The question for Ga3In2Sb5 (R3m) is which biaxial strain in the (0001) plane puts its strain normal to the plane at -1.0 %, allowing 0.1 % either way. We find out with PBE calculations in VASP. The settings available for the runs were -2, -1, +1 and +2 %, and no others.

Our first run is at -1 %, and it comes out at 0.5 %. The value so far is too high. Since a crystal that is stretched in a plane usually gets thinner across it, the next setting should lie on the side that corrects this, so we try +2 %, which gives -1.0 %. With this result inside the tolerance, we can stop the search.